**The biaxial strain in the (100) plane at which As2Se3 (C2/m) reaches a given volume per atom**

For As2Se3 (C2/m), which biaxial strain in the (100) plane gives a volume per atom of 23.4 Å³, within 0.1 Å³? Each run is a PBE+D3(BJ) calculation in VASP. Runs can be made only at 0, +1.5, +3 and +4.5 %. Settings in between cannot be run.

At 0 %, the first run gives 22.9 Å³. Because stretching a crystal usually gives it more volume and the current value is too low, the next setting to try is +3 %. This yields 23.9 Å³. By a linear estimate the target lies near +1.5 %. The nearest setting available is +1.5 %. Result: 23.4 Å³. The tolerance is met. The search stops here.